# Crystals of space group C2/c that contain oxygen: selection of a crystal with a given maximum zone-centre phonon frequency without LO shift

For 8 crystals of space group C2/c that contain oxygen, the task is to find one whose maximum zone-centre phonon frequency without LO shift equals 1205.12 cm⁻¹ within 30.00 cm⁻¹, by calculating the maximum zone-centre phonon frequency without LO shift of single candidates in VASP 6.6.1 with PBE.

The mean nearest-neighbour distance of each candidate is known from earlier calculations and is listed below.

```
candidate,mean nearest-neighbour distance (Å)
SiO2,1.6204
CsBiO2,2.3337
MgSiO3,1.7105
NaMgBO3,1.6960
NaBiO2,2.2192
Ag2CO3,1.5628
Cs4SnO4,2.4236
RbBiO2,2.3011
```

In earlier results for crystals of space group C2/c that contain oxygen, the mean nearest-neighbour distance and the maximum zone-centre phonon frequency without LO shift mostly move in opposite directions: a larger mean nearest-neighbour distance goes with a lower maximum zone-centre phonon frequency without LO shift. This trend is used in selecting the next candidate. Starting with MgSiO3, a value of 1033.46 cm⁻¹ was obtained. To bring the value up, the next pick had a smaller mean nearest-neighbour distance. It was Ag2CO3, whose mean nearest-neighbour distance was 1.5628 Å, and the result was 1440.09 cm⁻¹. A straight line through the last two results put the target at a mean nearest-neighbour distance of about 1.6481 Å. Of the remaining candidates, SiO2 came nearest (1.6204 Å) and gave 1219.72 cm⁻¹. This is within the tolerance of the target, so this crystal is the one sought, and the search was ended after three runs.